This search covers 11 crystals of space group P3m1. The target is an effective electron mass of 0.15 mₑ, within 0.02 mₑ. PBE calculations in CP2K are run for one candidate at a time.

The candidates and their band gaps, known from earlier calculations, are shown in the table below.

```
candidate	band gap (eV)
Sr2SbCl	1.283
YAlN2	1.721
GaInBN3	0.676
LaY2AlO6	3.044
SiSnC2	1.345
MgZn2Sn3O6	0.713
MgZnCd2S4	1.457
BaHfS3	1.495
Sn2PbC3	0.379
KLaZnH6	1.430
Ba2SbI	1.538
```

Among crystals of space group P3m1, a larger band gap mostly goes with a larger effective electron mass. The search uses this rule to choose the next candidate. The first candidate is SiSnC2. Its effective electron mass comes out as 0.34 mₑ. The result exceeds the target. So we choose MgZn2Sn3O6, whose band gap is smaller at 0.713 eV. Its result is 0.65 mₑ. Against the trend, MgZn2Sn3O6 gives a result further from the target. The search goes on, with band gap as a guide but not a rule. As the value is above the target, Sn2PbC3 is chosen next for its smaller band gap of 0.379 eV. It yields 0.04 mₑ. A straight line through the last two results puts the target at a band gap of about 0.439 eV. Of the crystals left, GaInBN3 comes nearest with 0.676 eV, and it gives 0.15 mₑ. The tolerance is met by this crystal. The search took four runs in total.